Among 10 crystals of space group P2_1/c, the aim was a Debye temperature of 339.16 K to within 10.00 K. Each candidate was calculated in turn with PBEsol in VASP 6.6.1. From earlier calculations, the candidates had the following values of mean nearest-neighbour distance:

| candidate | mean nearest-neighbour distance (Å) |
|---|---|
| HfS2 | 2.510 |
| LiCdN | 2.078 |
| LiZnN | 1.950 |
| AuP2 | 2.265 |
| KAuO2 | 2.149 |
| ZnCdSe4 | 2.483 |
| HfO2 | 2.065 |
| SrMgO4 | 1.736 |
| HfSe2 | 2.641 |
| MgAs2P2 | 2.361 |

In earlier results for crystals of space group P2_1/c, the Debye temperature was mostly lower when the mean nearest-neighbour distance was larger. The candidates were chosen with this in mind. The Debye temperature of SrMgO4, the first candidate, was 501.11 K. Too high: the next choice was KAuO2, whose mean nearest-neighbour distance was larger at 2.149 Å. The result was 245.89 K. From a straight line through the two latest results, the target lay near a mean nearest-neighbour distance of 1.998 Å. We took LiZnN, at 1.950 Å, and obtained 482.89 K. Following a straight line through the last two points to a mean nearest-neighbour distance of about 2.071 Å, we chose HfO2 (2.065 Å). The result was 471.14 K. This was too high, so the next candidate had a larger mean nearest-neighbour distance: LiCdN, at 2.078 Å. It gave 338.45 K. This crystal was the one sought, which ended the search.